Using PBEsol in the unnamed plane-wave code, we look for the pressure at which the band gap of InHO2 (Pmn2_1) comes to 2.27 eV, with a tolerance of 0.02 eV. Our runs are limited to the settings -1, 0, 0.3, 3, 5 and 7.5 GPa.

At 0.3 GPa, our first run yields 2.00 eV. The value lies below the target. Since a single run does not tell us the direction, we try −1 GPa next and obtain 1.93 eV. Drawing a straight line through the last two results, we place the target at about 5.31 GPa. At 5 GPa, the nearest setting we can use, the result is 2.18 eV. A straight line through the last two runs reaches the target at about 7.16 GPa. The nearest available setting is 7.5 GPa, which gives 2.26 eV. The result falls within the tolerance, so no further run is needed.